Which of these 10 crystals that contain caesium reaches a mean nearest-neighbour distance of 2.729 Å, within 0.060 Å? Candidates are calculated singly with PBE in ABINIT 10.8.3. For each candidate, the mean atomic mass is given:

| candidate | structure | mean atomic mass (u) |
|---|---|---|
| Cs6Se2ICl | P-6m2 | 112 |
| CsCaBr3 | cubic perovskite | 83 |
| CsI | rock salt | 130 |
| CsRbMg2Cl6 | P-6m2 | 48 |
| CsAlS2 | Fd-3m | 56 |
| Cs5Sr2Sb3 | I4/mmm | 121 |
| Cs2ScInF6 | Fm-3m | 54 |
| Cs2Al2SO3 | R-3m | 50 |
| CsSrI3 | cubic perovskite | 120 |
| Cs2SnH6O6 | R-3 | 32 |

For crystals that contain caesium, earlier results show that those with a higher mean atomic mass mostly have a larger mean nearest-neighbour distance, so the choice follows mean atomic mass.

1. First, CsI. Its mean nearest-neighbour distance comes out as 3.926 Å.
2. Since the value is too high, CsCaBr3 follows, its mean atomic mass being lower at 83 u. It yields 3.121 Å.
3. By a straight line through the last two points, the target needs a mean atomic mass near 60 u. CsAlS2, with 56 u, is closest among the rest and yields 2.717 Å.

This crystal meets the tolerance and ends the search.